To pin down the biaxial strain in the (11-20) plane at which HgPd5 (P3m1) had a density of 12.346 g/cm³, within 0.007 g/cm³, a series of PBE runs was made in VASP. Only a fixed set of settings was available for the simulations: -1, -0.5, 0, +0.5 and +1 %.

A first calculation at 0 % yielded 12.432 g/cm³. With the current value too high, the search drew on a basic fact: stretching a crystal usually lowers its density. Following it, the next run was made at +1 % and gave 12.343 g/cm³. With that, the target of 12.346 g/cm³ was met, and the search stopped. Between the runs, the precise target of 12.346 g/cm³ corresponded to roughly +0.966 %.